# Finding the pressure that gives AlCu2Ag (P3m1) a wanted density

For AlCu2Ag (P3m1), the density is to be brought to 8.03 g/cm³, within 0.02 g/cm³, by choosing the pressure. Calculations with SevenNet-l3i5 in SevenNet at different settings settle the question. Here the available settings are 0, 2.5, 5 and 7.5 GPa, and results exist for no others.

The first run, at 0 GPa, gives 7.72 g/cm³. We know that pressure raises the density. With the value so far too low, this tells us to continue with 5 GPa, and that run yields 8.03 g/cm³. This meets the target of 8.03 g/cm³ within the tolerance, which ends the search.